Finding a crystal with a required mean nearest-neighbour distance among crystals that contain arsenic

We wish to identify which of 11 crystals that contain arsenic comes within 0.010 Å of a mean nearest-neighbour distance of 2.662 Å. Each candidate is calculated separately in CP2K with LDA.

For every candidate the mean atomic mass is already known, as listed in the following table.

| candidate | structure | mean atomic mass (u) |
|---|---|---|
| Sc4As3P | Pm-3m | 54 |
| Al4AsP3 | Pmm2 | 34 |
| In4As3N | P-43m | 87 |
| Al3Ga5As8 | Cm | 64 |
| As2Te2S | R-3m | 87 |
| InAs | P4/nmm | 95 |
| SnAs | I4mm | 97 |
| Al6AsP5 | P3m1 | 33 |
| Al2GaAs2P | P3m1 | 51 |
| GaInAs2 | P-4m2 | 84 |
| GaSb2As3 | P3m1 | 90 |

It helps to know a trend seen in earlier results for crystals that contain arsenic: a higher mean atomic mass usually comes with a larger mean nearest-neighbour distance. We rely on this trend when picking candidates.

1. Our starting candidate is Al4AsP3, whose mean nearest-neighbour distance is found to be 2.361 Å.
2. Because this is too low, the next run is for GaInAs2, a crystal with a higher mean atomic mass (84 u). It yields 2.496 Å.
3. We are below the target, so we look for a higher mean atomic mass. The choice falls on SnAs, with 97 u, which gives 2.666 Å.

This is the crystal we were looking for, and the search ends here after three runs.